At which biaxial strain in the (001) plane does the volume per atom of VMnPN (Cc) reach 11.184 Å³, to within 0.020 Å³? Calculations with MACE-MPA-0 in MACE are used to find out. A run may be requested at -1.6, -0.8, 0, +0.8 and +1.6 %, but not at any other setting.

A first calculation at 0 % yields 11.355 Å³.

The value so far is too high. Since stretching a crystal usually gives it more volume, the next setting to try is -0.8 %, which gives 11.265 Å³.

Drawing a straight line through the last two results, we expect the target at about -1.52 %. The nearest setting we can use is -1.6 %. It gives 11.189 Å³.

With 11.189 Å³ at -1.6 %, the result is close enough to 11.184 Å³, and the search ends after three runs.